This section searches 8 crystals of space group R3 for a degree of spin polarisation near the Fermi level of 86.83 % ± 2.00 %. Calculations use LDA in VASP 6.6.1, one candidate at a time. Table: mean nearest-neighbour distance per candidate, from earlier calculations.

```
candidate   mean nearest-neighbour distance (Å)
HfTiFe2O6                                 1.943
Co3RuSi4                                  2.294
Fe4Si3Pb                                  2.317
Fe3RuSn4                                  2.579
ScFe2BiO6                                 1.966
CoGeBi2O6                                 1.999
Fe3RuPb4                                  2.604
LaScTiAlO6                                1.972
```

Earlier results for crystals of space group R3 show that those with a larger mean nearest-neighbour distance mostly have a lower degree of spin polarisation near the Fermi level. This guides the choice of candidates.

ScFe2BiO6 is calculated first. Result: 78.51 %. The result falls short of the target. The next choice, HfTiFe2O6, has a smaller mean nearest-neighbour distance of 1.943 Å and gives 85.74 %. This crystal is the one that was looked for.